Search over biaxial strain in its plane for a given band gap of AlAuSe2 (single layer)

For AlAuSe2 (single layer), the biaxial strain in its plane is varied until the band gap is within 0.004 eV of 0.636 eV. The runs use PBE in VASP. Results can be obtained for 0, +0.75, +1.5 and +3 %, and for no setting in between or beyond.

The first run, at 0 %, gives 0.613 eV. Starting from an extreme setting gave a value that is too low. That leaves settings on one side only, and the next run, with +1.5 %, gives 0.654 eV. The last two runs define a straight line that meets the target at about +0.84 %. Running at the nearest available setting, +0.75 %, gives 0.634 eV. This is within the tolerance, and the search ends here.

The table lists the runs above in the sequence in which they were made.

| strain (%) | band gap (eV) |
|---|---|
| 0 | 0.613 |
| 1.5 | 0.654 |
| 0.75 | 0.634 |